Finding the strain along [001] under uniaxial stress at which TiMoSi4 (F222) reaches a target density

For TiMoSi4 (F222), which strain along [001] under uniaxial stress brings the density to 5.05 g/cm³? We accept a result within 0.01 g/cm³. Calculations are done with PBE, using VASP. The setting is limited to a fixed set. It can take 0, +1.5, +3 and +4.5 %, and nothing in between.

First run: 0 %. Result: 5.11 g/cm³. So far the value is too high. Physics helps here: stretching a crystal usually lowers its density. The next run therefore uses +3 % and gives 5.05 g/cm³. This meets the target of 5.05 g/cm³. The search took two runs.